Target volume per atom of Hf2CoNi2Si4 (Imm2): scan over pressure

We searched for the pressure that brought the volume per atom of Hf2CoNi2Si4 (Imm2) to 15.04 Å³, within 0.08 Å³, using PET-MAD-S 1.6 calculations in UPET 0.3.1. Runs could be carried out only at 0, 2.5, 5 and 10 GPa.

The search began with a run at 0 GPa and a result of 15.29 Å³.

So far the value had been too high. It is established that pressure lowers the volume per atom, so 2.5 GPa was chosen for the next run, and it gave 15.01 Å³. That result was close enough to 15.04 Å³, so the search stopped after two runs.